# Finding the biaxial strain in the (001) plane that gives Al2Ru (Fddd) a chosen volume per atom

The question here is which biaxial strain in the (001) plane sets the volume per atom of Al2Ru (Fddd) to 14.042 Å³, within 0.040 Å³, and we answer it with HSE06 calculations in the unnamed code. Only the settings -2, -1, 0, +1 and +2 % are open to calculation.

A first calculation at 0 % gives 13.625 Å³.
The value so far is too low. Since stretching a crystal usually gives it more volume, the next run moves to +2 %, which gives 14.034 Å³.
This lies within the tolerance of the target, so the search ends.